## The shear strain between [001] and [010] at which Si7SnC8 (Cm) attains a specified band gap

At which shear strain between [001] and [010] does the band gap of Si7SnC8 (Cm) reach 2.455 eV, within 0.020 eV? This is determined here through HSE06@PBE calculations in GPAW 26.7.0. Prior to these calculations, all structures were relaxed using r2SCAN. The runs were restricted to 0, +1.5, +3 and +4.5 %, and no other settings can be evaluated.

Starting at +4.5 %, the value obtained is 2.225 eV. An extreme setting was used for the first run, and the resulting value fell short of the target. The remaining settings all lie on one side of it. Of these, +3 % came next and gave 2.351 eV. A straight line through the last two runs reaches the target at about +1.8 %. The nearest available setting, +1.5 %, gives 2.461 eV. This meets the target within the tolerance. The search concludes after three runs.

All runs are summarised in the following table in chronological order.

| strain (%) | band gap (eV) |
|---|---|
| 4.5 | 2.225 |
| 3 | 2.351 |
| 1.5 | 2.461 |